# Searching among crystals that contain aluminium for a given maximum zone-centre phonon frequency without LO shift

The task is to find, among 11 crystals that contain aluminium, a crystal whose maximum zone-centre phonon frequency without LO shift is 332.7 cm⁻¹, with a tolerance of 20.0 cm⁻¹. Each candidate is calculated in turn using SevenNet-l3i5 in SevenNet 0.13.0. Previous calculations provide the mean nearest-neighbour distance of each candidate, and the table below gathers them together.

| candidate | structure | mean nearest-neighbour distance (Å) |
|---|---|---|
| AlIr | CsCl type | 2.613 |
| LaYAl2O6 | P2_1/c | 1.866 |
| ScAlSe3 | P6_3/mmc | 2.573 |
| Al2CuAgO4 | P-6m2 | 1.931 |
| Ta3Nb3AlPt | R3 | 2.669 |
| SrAl4 | I4/mmm | 2.806 |
| AlCu2B2 | Cmmm | 2.009 |
| Sm2TiAlO6 | P4/mmm | 2.043 |
| Al2BSb2As | P3m1 | 2.466 |
| LaYAl2Se6 | R32 | 2.621 |
| VAlCo2 | Heusler | 2.492 |

The choice is guided by earlier results for crystals that contain aluminium, in which those with a larger mean nearest-neighbour distance mostly have a lower maximum zone-centre phonon frequency without LO shift.

1. The first candidate is Al2BSb2As, whose maximum zone-centre phonon frequency without LO shift comes out as 380.4 cm⁻¹.
2. As the result lies above the target, the next choice is ScAlSe3, with a larger mean nearest-neighbour distance of 2.573 Å. It gives 339.3 cm⁻¹.

This crystal meets the requirement, and the search is complete.